We search 13 crystals of four elements for an effective hole mass of 0.377 mₑ, within 0.060 mₑ, running PBE in VASP on a single candidate at each step. For each candidate, earlier calculations supply the minimum direct gap, shown in the table that follows.

| candidate | minimum direct gap (eV) |
|---|---|
| Ba3Nb2PbO9 (P6_3/mmc) | 2.98 |
| TlBiTeSe (C2/m) | 0.39 |
| YScInN3 (Imm2) | 1.53 |
| NbGaPb2O6 (P4/mmm) | 1.29 |
| ScAlInN3 (P-3m1) | 1.44 |
| Al2Ga2AsP3 (Fmm2) | 1.58 |
| Mg3Zn2Pb3S8 (C2/m) | 1.41 |
| Sr2TiSnO6 (Amm2) | 3.09 |
| Al2In4AsP5 (Pm) | 0.80 |
| K2TaNbO6 (P-31c) | 3.79 |
| CaZnSn2O6 (R3) | 2.00 |
| Cd4TeSe2S (Cm) | 0.41 |
| Ba2TaAlO6 (Fm-3m) | 3.53 |

The search draws on earlier results for crystals of four elements, which show that a larger minimum direct gap mostly comes with a larger effective hole mass. A calculation on ScAlInN3 opens the search and returns 0.675 mₑ. This is too high, so the next candidate has a smaller minimum direct gap: Al2In4AsP5, at 0.80 eV. It gives 0.371 mₑ. The search therefore ends with this crystal as the one sought.